### The share of Ce replaced by Hf that brings CeO2 (fluorite) to the wanted volume per atom

I search for the share of Ce replaced by Hf that gives CeO2 (fluorite) a volume per atom of 11.5 Å³, within 0.1 Å³. The runs use PBE in VASP 6.6.1. I can run the calculations at 0, 25, 50, 75 and 100 % and at no other settings.

At 100 %, the first run comes out at 10.9 Å³. A value below the target came from the very first run, which used an extreme setting. Only the settings on the opposite side are left, and 50 % is tried next, giving 12.2 Å³. The linear estimate from the last two runs puts the target at about 77 %. At 75 %, the closest setting I can use, the value is 11.5 Å³. That result is close enough to 11.5 Å³, and the search ends after three runs.

You can find every run from above in this table, kept in the order in which I made them.

```
share replaced (%)  volume per atom (Å³)
100                                 10.9
50                                  12.2
75                                  11.5
```